Which biaxial strain in the (0001) plane gives Ge3N4 (P31c) a band gap of 2.633 eV, within 0.040 eV? Runs with PBEsol in VASP 6.6.1 settle the question. Calculations are available only at the following settings: -2, -1, 0, +1 and +2 %.

At 0 %, the first run yields 2.236 eV. The result lies below the target, and one run cannot show which way to move. The run at -1 % gives 2.436 eV.

By a linear estimate, the target lies at about -2.0 %. The next run uses the nearest available setting, -2 %, and gives 2.614 eV. With this value inside the tolerance, the search is complete after three runs.